At which share of Ge replaced by As does the volume per atom of Ge (Pm-3m) reach 20.527 Å³, within 0.010 Å³? Answered by PBE calculations in CP2K. Settings other than 0, 50, 75 and 100 % cannot be run.

Beginning at 0 %: 20.299 Å³. With the first run at an end of the range and its value too low, only one direction is left. Running 50 % gives 20.359 Å³. The last step helped but fell short, so 75 % is next, giving 20.407 Å³.

Not yet there, so further on to 100 %: 20.528 Å³. The target of 20.527 Å³ is met within tolerance, so the search stops here. Interpolated between the runs, the setting for exactly 20.527 Å³ is about 99.8 %.

Each run made so far appears below, in the order it was made.

```
share replaced (%)	volume per atom (Å³)
0	20.299
50	20.359
75	20.407
100	20.528
```